Using optB88-vdW in SIESTA, we calculate the minimum direct gap of 12 crystals that contain aluminium one by one until a value of 1.83 eV, within 0.20 eV, turns up.

The candidates and their mean nearest-neighbour distance, as found in earlier calculations, are these:

| candidate | structure | mean nearest-neighbour distance (Å) |
|---|---|---|
| Al3InSb4 | P-43m | 2.732 |
| YAlO3 | R32 | 2.030 |
| LaAlO3 | I4/mcm | 2.048 |
| LaAlO3 | Imma | 2.037 |
| Al2GaAs3 | P3m1 | 2.495 |
| Al2InAs3 | P3m1 | 2.521 |
| InAlN2 | R-3m | 2.173 |
| LaLuAl2O6 | R32 | 1.999 |
| AlN | wurtzite | 1.907 |
| AlN | zinc blende | 1.911 |
| AlIn2AsP2 | P3m1 | 2.535 |
| AlIn3N4 | Cm | 2.050 |

Earlier results for crystals that contain aluminium show that those with a larger mean nearest-neighbour distance mostly have a smaller minimum direct gap. We use this to guide the choice. Candidate one: LaAlO3 (Imma). Result: 3.85 eV. The value is above the target. A larger mean nearest-neighbour distance is therefore sought, and Al2GaAs3 (2.495 Å) is calculated next, giving 0.86 eV. The result is below the target, which points to a crystal with a smaller mean nearest-neighbour distance. For InAlN2, with a mean nearest-neighbour distance of 2.173 Å, the value obtained is 1.90 eV. This is the crystal we were looking for, so the search ends here.